Finding the strain along [11-20] under uniaxial stress at which TaWSe4 (P-6m2) has a desired uniaxial stress

Using VASP 6.6.1 with PBE+D3(BJ), we searched for the strain along [11-20] under uniaxial stress that brought the uniaxial stress of TaWSe4 (P-6m2) to -3.6 GPa, within a tolerance of 0.3 GPa. Only the settings -2, -1, +1 and +2 % were available for the calculations.

At +1 %, the initial run resulted in 1.6 GPa. Because more stretching needs more tensile stress and the last result was too high, the search proceeded to -1 %. This run gave -1.7 GPa. A straight line through the last two runs reached the target at about -2.2 %. The nearest available setting, -2 %, gave -3.5 GPa. With this value within the tolerance, the search ended.